# Choice of biaxial strain in the (001) plane to reach a specified mean nearest-neighbour distance for SrTi2PbO6 (P4/mmm)

This section determines, by PBE calculations in the unnamed code, the biaxial strain in the (001) plane that brings the mean nearest-neighbour distance of SrTi2PbO6 (P4/mmm) to 2.138 Å with a tolerance of 0.001 Å. Runs may be carried out at -2, -1, 0, +1 and +2 %, and at no other settings.

A first calculation at 0 % returns 2.134 Å.

The value so far is too low. Since stretching a crystal usually moves its atoms apart, the next setting lies on the side this indicates, and +2 % gives 2.145 Å.

On a linear estimate from the two most recent runs, the target lies near +0.7 %. A run at +1 %, the nearest available setting, gives 2.140 Å.

No setting meets the tolerance. The target of 2.138 Å lies between the results for the neighbouring settings 0 % and +1 %, but neither is close enough. The nearer is +1 %, at 2.140 Å. A straight line between the two results reaches the target at about +0.7 %.

The table below gives each of the runs described above, in the order in which they were completed.

\begin{tabular}{lr}
\hline
strain (\%) & mean nearest-neighbour distance (Å) \\
\hline
0 & 2.134 \\
2 & 2.145 \\
1 & 2.140 \\
\hline
\end{tabular}